# Tuning the band gap of MnZn4S5 (P3m1) by biaxial strain in the (11-20) plane

The question here is which biaxial strain in the (11-20) plane gives MnZn4S5 (P3m1) a band gap of 0.239 eV, within 0.008 eV, and we settled it with PBE calculations in VASP. Calculations are available only at -2.4, -1.6, -0.8 and 0 %, so the answer is limited to these settings.

The search began at 0 %, where the value is 0.397 eV.

With the first run at an extreme setting giving too high a value, there was only one way to go, and -1.6 % was run next, giving 0.286 eV.

By a linear estimate from the last two results the target lies near -2.28 %, so the next run was at -2.4 %, the closest available, giving 0.235 eV.

This lies within the tolerance around the target of 0.239 eV, so the search ends after three runs.